At which biaxial strain in the (001) plane does the volume per atom of Cu2O (Pn-3m) come to 13.37 Å³, within 0.01 Å³? Calculations with PBE in VASP give the answer. Keep in mind that runs exist for 0, +1.5, +3 and +4.5 % only.

At 0 %, the first run gives 13.33 Å³.
We know that stretching a crystal usually gives it more volume. With the value too low, the next run uses +1.5 % and gives 13.38 Å³.
This meets the target within the tolerance. In total the search took two runs.